We look among 14 crystals that contain iron for one with a maximum zone-centre phonon frequency without LO shift of 434.01 cm⁻¹, within 20.00 cm⁻¹. Each candidate is calculated separately with PET-OMat-S in UPET. Before starting, it helps to collect what earlier calculations tell us about the mean nearest-neighbour distance of each candidate:

| candidate | mean nearest-neighbour distance (Å) |
|---|---|
| Fe3RuN (C2) | 1.9168 |
| CeFeCoP2 (I-4m2) | 2.3746 |
| MnFeB8 (C2/m) | 1.7739 |
| MnFeP2 (Pmn2_1) | 2.2526 |
| AlFePtRh (Pmmm) | 2.6414 |
| Fe4Co5Pt (Cmmm) | 2.4291 |
| Fe2Cu2SbAs (P4mm) | 2.5570 |
| MnFe2Co (Cmcm) | 2.4109 |
| Fe2CoNi2Pt5 (P4mm) | 2.6589 |
| Sc2FeBiO6 (R3) | 2.0777 |
| FeCo2Pt (Heusler) | 2.5391 |
| FeCoSi (P-3m1) | 2.3863 |
| FeNiSn2 (P6/mmm) | 2.6515 |
| FePdB2 (I-4m2) | 2.0049 |

In earlier work on crystals that contain iron, crystals with a larger mean nearest-neighbour distance mostly had a lower maximum zone-centre phonon frequency without LO shift. We rely on this trend, within crystals that contain iron, to pick the next candidate. Starting with FeNiSn2, we find a maximum zone-centre phonon frequency without LO shift of 261.69 cm⁻¹. The result is below target, so MnFe2Co, with a smaller mean nearest-neighbour distance of 2.4109 Å, is next. It gives 304.30 cm⁻¹. As the value falls short of the target, the next candidate is chosen with a smaller mean nearest-neighbour distance. This is MnFeP2 (2.2526 Å), which yields 429.97 cm⁻¹. We have found the crystal we were looking for, after three runs.